**Which of the crystals that contain zinc has the wanted minimum direct gap**

We look for a crystal with a minimum direct gap of 3.41 eV, allowing 0.05 eV, among 8 crystals that contain zinc. One candidate at a time is calculated with r2SCAN0 in the unnamed plane-wave code. The following table collects the mean nearest-neighbour distance of the candidates from earlier calculations.

```
candidate,mean nearest-neighbour distance (Å)
ZnCuAgGeS4 (I-4),2.29
TiZnCuAgS4 (I-4),2.32
ZnAu2SnSe3S (Cm),2.43
ZnCu2SnSe3S (Cm),2.37
ZnAg2SnSe3S (Cm),2.45
ZnCuAgSiS4 (I-4),2.24
ZnCuAgSnS4 (I-4),2.36
Zn2GaAgTe4 (I-42m),2.65
```

For crystals that contain zinc, previous results suggest a simple guide: where the mean nearest-neighbour distance is larger, the minimum direct gap is mostly smaller. The candidates are picked with this in mind.

For TiZnCuAgS4, the first candidate, the calculated minimum direct gap is 2.98 eV. Since the result lies below the target, we turn to a crystal with a smaller mean nearest-neighbour distance. This is ZnCuAgSiS4, at 2.24 Å, and it gives 3.42 eV. This crystal meets the target of 3.41 eV, and the search stops after two runs.